Which pressure gives CO2 (rutile) a density of 1.59 g/cm³, within 0.01 g/cm³? We find out by calculation with PET-OMat-S+D3(BJ) in UPET 0.3.1. Only the settings 0, 0.5, 1, 1.5 and 2 GPa are open to us.

We begin at 1 GPa. The result is 1.77 g/cm³. So far the value is too high. We know that pressure raises the density. The search therefore moves to 0.5 GPa. The result is 1.70 g/cm³.

Draw a straight line through the last two results. It meets the target near -0.29 GPa. We run the nearest setting, 0 GPa, and get 1.59 g/cm³. This meets the target within the tolerance. The search took three runs.